The aim of this search is to find the share of Te replaced by Se at which the density of ZnTe (zinc blende) reaches 5.676 g/cm³, within 0.020 g/cm³. The question is answered with PBEsol calculations in the unnamed code. Runs can be carried out only at 0, 25, 50, 75 and 100 %, so the answer has to be found among these settings.

Starting at 75 %, the calculation returns 5.483 g/cm³.

The value lies below the target. Since one run alone does not indicate the direction to take, a second calculation is done at 50 %, which gives 5.588 g/cm³.

Drawing a straight line through the last two runs places the target near 29 %. The closest setting that can be used is 25 %, and there the result is 5.672 g/cm³.

With this result the target of 5.676 g/cm³ is met within the tolerance, and the search ends.